The target is a volume per atom of 23.61 Å³ for La2AlInSiGe (Imm2), within 0.01 Å³. The setting to vary is strain along [100] under uniaxial stress. Each run uses PBEsol in VASP 6.6.1. The settings at which a calculation may be performed are restricted to -1.5, -0.75, 0, +0.75 and +1.5 %.

The search begins at 0 %. There the value is 23.74 Å³. So far the result was too high. It is known that stretching a crystal usually gives it more volume. That pointed to -1.5 % as the next setting. The run gave 23.61 Å³. The value is close enough to the target. No further runs are needed.